Which of 10 films with (110) faces reaches a net spin moment per atom of 0.7 μB, within 0.1 μB? Candidates are calculated one after another with LDA in CP2K. The calculations used structures previously relaxed with PBE.

The density of states near the Fermi level of each candidate is known from earlier calculations and is listed below.

| candidate | crystal structure | film | DOS within 0.2 eV of the Fermi level (states/eV per atom) |
|---|---|---|---|
| CrS2(110) | I-42d | 5.4 Å | 0.6 |
| Al2CoNi(110) | P4/mmm | 6.1 Å | 0.6 |
| Al2CoAg(110) | P4/mmm | 8.2 Å | 0.5 |
| MnNi(110) | P4/mmm | 10.2 Å | 0.7 |
| TiVGe4(110) | F222 | 8.6 Å | 0.7 |
| V3Al2Fe5(110) | – | 10 Å, Al at the surface | 0.8 |
| Fe2NiCu(110) | P4/mmm | 3.6 Å | 1.0 |
| AlFe(110) | CsCl type | 4.1 Å | 0.9 |
| MnNi2Ge(110) | Heusler | 8.2 Å | 0.7 |
| Mn2CoSi(110) | F-43m | 4.0 Å | 0.8 |

Among films with (110) faces, a higher density of states near the Fermi level has mostly gone with a larger net spin moment per atom in earlier results. The search uses this to choose candidates.

1. The search starts with Mn2CoSi(110): net spin moment per atom is 2.1 μB.
2. The value is too high. CrS2(110), whose density of states near the Fermi level is lower at 0.6 states/eV per atom, gives 0.7 μB.

This is close enough to 0.7 μB. The crystal sought has been found after two runs.